We require a crystal, from 8 crystals that contain thallium, whose minimum direct gap is 7.37 eV (tolerance 0.10 eV). Each candidate is calculated in turn with ABINIT at the G0W0@LDA level. Relaxed structures from PBEsol served as the starting point for these calculations. Each candidate's mean atomic mass is known in advance, as shown here.

```
candidate,structure,mean atomic mass (u)
ScTlF4,P4/mmm,54.22
Tl2BrCl,P4/mmm,131.03
Tl2IBr,P4/mmm,153.89
KTlBr2,P-3m1,100.82
TlCl,rock salt,119.91
TlBr,rock salt,142.14
NbTlO4,Cmmm,60.21
KTlI2,P-3m1,124.32
```

In crystals that contain thallium, earlier calculations show the minimum direct gap tending to be smaller when the mean atomic mass is higher. Candidates are chosen with this in mind. The first candidate is NbTlO4, with a minimum direct gap of 2.50 eV. The value falls short of the target. We therefore moved to ScTlF4, whose mean atomic mass is lower at 54.22 u, and obtained 7.36 eV. This crystal meets the requirement, and no further candidates need checking.